Locating the share of Zn replaced by Cd at which MgZn2O3 (Cm) reaches the wanted band gap

Goal: find the share of Zn replaced by Cd at which the band gap of MgZn2O3 (Cm) reaches 1.95 eV, within 0.05 eV. We run r2SCAN calculations in VASP 6.6.1. The only settings we can calculate are 0, 25, 50, 75 and 100 %.

We begin with 25 %, which yields 1.52 eV. Too low so far, and the direction is unclear from a single run. We add a run at 0 %: 1.96 eV. The value is close enough to 1.95 eV, so the search closes after two runs.